For ZnGeO3 (R3c), the aim is a volume per atom of 9.441 Å³, within 0.009 Å³. The question is what strain along [11-20] under uniaxial stress gets there, and rigid-ion Morse calculations in LAMMPS answer it. The search is confined to -2, -1, 0, +1 and +2 %, as these are the only settings at which runs can be made.

At +1 %, the starting point, the result is 9.491 Å³. It is well established that stretching a crystal usually gives it more volume. Given that the current value is too high, 0 % is the natural next choice, and it yields 9.446 Å³. That meets the target within the tolerance, so no further runs are needed.